The task in this entry is to find the biaxial strain in the (0001) plane at which the band gap of W2TeSe3 (P3m1) comes to 0.534 eV, with a tolerance of 0.030 eV. I use optB88-vdW in CP2K. I can only run calculations at the following settings: -3, -1.5, 0, +1.5 and +3 %.

The run at 0 % comes first and gives 0.781 eV.

This lies too high, but from one point I cannot tell which way the setting should move. A second run at -1.5 % gives 0.933 eV.

A straight line through the last two runs reaches the target at about +2.4 %. The nearest setting available is +3 %, which gives 0.297 eV.

From the last two runs, a straight line points to about +1.3 %. At +1.5 %, the nearest available setting, the result is 0.522 eV.

This is within the tolerance, so I stop here.